Among 11 crystals that contain ruthenium, one was sought with an elastic constant C33 of 189 GPa, within 10 GPa. The MACE-MPA-0 calculations, run in MACE, took one candidate at a time.

For each candidate, the formation energy was known from previous calculations. These values are collected in the following table.

\begin{tabular}{lrr}
\hline
candidate & structure & formation energy (eV/atom) \\
\hline
Co2NiRu & P-6m2 & 0.129 \\
Co3NiRu3 & R3m & 0.170 \\
Co3IrRu & I4mm & 0.091 \\
CoRu2W & P-6m2 & 0.124 \\
Nb2CuRu & P4/mmm & -0.032 \\
PtRuW6 & P4/mmm & 0.119 \\
CoNi2Ru & P3m1 & 0.113 \\
GaRu2 & P6\_3/mmc & 0.031 \\
Co2Ni2RuSi10 & R3m & -0.411 \\
LaRu2SbO6 & R3 & -1.663 \\
KBa3Ru2O9 & P6\_3/mmc & -1.961 \\
\hline
\end{tabular}

Among crystals that contain ruthenium, a higher formation energy had mostly gone together with a higher elastic constant C33 in earlier results. The search made use of this.

The first candidate was Co3NiRu3, with an elastic constant C33 of 396 GPa. Since the value was above the target, Co2Ni2RuSi10 was tried next, with a lower formation energy of -0.411 eV/atom. The result was 263 GPa. That was too high, so the next candidate had a lower formation energy: LaRu2SbO6, with -1.663 eV/atom. It gave 128 GPa. Here the trail went cold. The wanted crystal, going by the results and the rule that had shaped the search, needed a formation energy between -1.663 eV/atom and -0.411 eV/atom. Every candidate still waiting to be tried fell outside those bounds. Of all the crystals computed, LaRu2SbO6's value of 128 GPa had been the closest.